Among 11 crystals of space group Imm2, one with a band gap of 0.18 eV is wanted, to within 0.04 eV. The band gap is obtained for each candidate in turn with WC, using GPAW 26.7.0. The structures used had previously been relaxed with PBE.

The table below gives the known mean atomic mass of each candidate.

\begin{tabular}{lr}
\hline
candidate & mean atomic mass (u) \\
\hline
Ga2InSb3 & 103.26 \\
Sc2GeTe3S & 82.49 \\
TiAl2Co2W & 67.26 \\
Sc3AlInN5 & 34.67 \\
Al2InSbAs2 & 73.40 \\
AlGa2Sb3 & 88.62 \\
SiGe3O8 & 31.16 \\
AlGa2Sb2As & 80.81 \\
ScSn2BiO6 & 58.73 \\
GeBi2Te3S & 129.35 \\
ZnCd2Se2S & 80.03 \\
\hline
\end{tabular}

In earlier results for crystals of space group Imm2, a smaller band gap was mostly found where the mean atomic mass was higher. This relation, limited to crystals of space group Imm2, is used to select candidates.

1. The first candidate is SiGe3O8, with a band gap of 1.79 eV.
2. Too high, so the search moves to a higher mean atomic mass. Ga2InSb3, at 103.26 u, yields 0.00 eV.
3. The last two results, taken on a straight line, point to a mean atomic mass of about 96.01 u. Of those still untried, AlGa2Sb3 (88.62 u) lies closest, and it gives 0.18 eV.

The search therefore ends here, after three runs, with this crystal as the answer.